Which of the crystals that contain titanium has the desired formation energy?

The aim was to find, among 13 crystals that contain titanium, a crystal whose formation energy is −3.520 eV/atom to within 0.050 eV/atom. Each candidate was calculated separately using r2SCAN in the unnamed plane-wave code. From earlier calculations, the mean nearest-neighbour distance is already available for all candidates:

| candidate | structure | mean nearest-neighbour distance (Å) |
|---|---|---|
| LaTiPt2 | Heusler | 2.99 |
| Ti2V2WMo | C2/m | 2.67 |
| TiNb3Ru5Mo | Pm | 2.61 |
| TiNbCN | C2/m | 2.16 |
| Ti3In | P6_3/mmc | 2.93 |
| TiFe2Sn | Heusler | 2.59 |
| TiNbN2 | R3m | 1.99 |
| Ti2CuW | P4/mmm | 2.70 |
| TiTaSi | P-62m | 2.57 |
| HfTiO4 | I-4m2 | 1.98 |
| TiAlRu2 | P4/mmm | 2.62 |
| Ti2Ni | P-3m1 | 2.58 |
| TiAlCu | I4mm | 2.59 |

The choice of the next candidate is guided by earlier results for crystals that contain titanium, in which a larger mean nearest-neighbour distance mostly coincided with a higher formation energy. The first candidate is TiAlRu2, with a calculated formation energy of −0.829 eV/atom. Since the result is above the target, I chose a crystal with a smaller mean nearest-neighbour distance, namely HfTiO4 (1.98 Å), which gave −3.521 eV/atom. This is the crystal in question, and the search ends after two runs.